Among 15 crystals of the CsCl type, we look for a mean nearest-neighbour distance of 3.30 Å, allowing 0.04 Å. Candidates are calculated one after another with optB88-vdW in SIESTA. We list the known mean atomic mass for each candidate here.

```json
[
  {"candidate": "MnPd", "mean atomic mass (u)": 80.7},
  {"candidate": "PtRu", "mean atomic mass (u)": 148.1},
  {"candidate": "AlPt", "mean atomic mass (u)": 111.0},
  {"candidate": "MgAg", "mean atomic mass (u)": 66.1},
  {"candidate": "LaIn", "mean atomic mass (u)": 126.9},
  {"candidate": "LaMg", "mean atomic mass (u)": 81.6},
  {"candidate": "FeSi", "mean atomic mass (u)": 42.0},
  {"candidate": "AlNi", "mean atomic mass (u)": 42.8},
  {"candidate": "TiPd", "mean atomic mass (u)": 77.1},
  {"candidate": "MnNi", "mean atomic mass (u)": 56.8},
  {"candidate": "FeCo", "mean atomic mass (u)": 57.4},
  {"candidate": "AgRu", "mean atomic mass (u)": 104.5},
  {"candidate": "CdCu", "mean atomic mass (u)": 88.0},
  {"candidate": "BeNi", "mean atomic mass (u)": 33.9},
  {"candidate": "MnSi", "mean atomic mass (u)": 41.5}
]
```

We are guided by a trend from earlier results for crystals of the CsCl type: a higher mean atomic mass mostly comes with a larger mean nearest-neighbour distance. The first candidate is MnSi, with a mean nearest-neighbour distance of 2.44 Å. The result is below the target. Next is LaIn, with a higher mean atomic mass of 126.9 u, giving 3.43 Å. A straight line through the last two results puts the target at a mean atomic mass of about 115.7 u. The closest remaining candidate is AlPt (111.0 u), which gives 2.69 Å. After three runs, the search ends without a match. The results so far, together with the rule guiding the search, place the wanted mean atomic mass between 111.0 u and 126.9 u, but none of the untried candidates falls in that range. The closest result was that of LaIn, at 3.43 Å.